**Selection among crystals of space group P-4m2 that contain copper by bulk modulus**

The aim is to find, among 13 crystals of space group P-4m2 that contain copper, a crystal whose bulk modulus equals 90 GPa to within 6 GPa. Candidates are evaluated successively by MACE-MPA-0 calculations with MACE 0.3.16.

Previously calculated values of the formation energy are available for all candidates and are reported in the table that follows.

```
candidate	formation energy (eV/atom)
NbFeCo3Cu3	0.069
Mn2Ni3Cu3	-0.027
Ni3Cu3Sb2	-0.016
Co3Cu3Sb2	0.130
Co3Ni3CuPt	0.005
TlCuSe2	-0.236
Fe3Co2Cu7	0.148
TlCuTe2	-0.156
Co4Ni3Cu	0.038
TlCuS2	-0.225
RbScCuN2	-0.431
TlCuO2	-0.631
MgCd3Cu8	-0.039
```

Within crystals of space group P-4m2 that contain copper, a higher formation energy has mostly been found together with a higher bulk modulus in previous results, and this observation informs which candidate is examined next.

The initial candidate, TlCuTe2, returns a bulk modulus of 37 GPa. With the result too low, Co4Ni3Cu is selected for its higher formation energy (0.038 eV/atom). Its calculated value is 203 GPa. A linear estimate from the two most recent results suggests a formation energy of approximately −0.094 eV/atom. The nearest remaining candidate is MgCd3Cu8, with −0.039 eV/atom, which yields 89 GPa. Its result meets the target of 90 GPa, so this is the crystal that was looked for.